The target is a minimum direct gap of 3.456 eV for ZnS (P6_3mc), with a tolerance of 0.005 eV. The setting to be varied is the biaxial strain in the (10-10) plane. All runs use HSE06@PBE in GPAW. Each structure had first been relaxed with a different method, PBEsol. The choice of setting is limited. A run can be made at -1.6, -0.8, 0, +0.8 and +1.6 % only.

We begin at 0 %. The result is 3.420 eV. So far the value is too low. To learn which way to go, we calculate at +1.6 % as well. This gives 3.217 eV. The direction was wrong. We reverse and try −1.6 %, which yields 3.454 eV. The result is close enough to 3.456 eV. The search is complete after three runs.